The task is to find the biaxial strain in the (001) plane that brings the mean nearest-neighbour distance of GeSnTeSe (Pmm2) to 2.8090 Å. A deviation of up to 0.0020 Å is accepted. We use PBEsol in VASP 6.6.1. Only the settings -0.75, 0, +0.75 and +1.5 % are available for runs.

A first run at +1.5 % gives 2.8410 Å. The current result is too high. Because stretching a crystal usually moves its atoms apart, the search turned to 0 %, which gave 2.8218 Å. The last two runs suggest, on a straight line, about -1.00 %. So the next run is at -0.75 %, the nearest setting. It gives 2.8078 Å. This is close enough to the target of 2.8090 Å. The search stops here.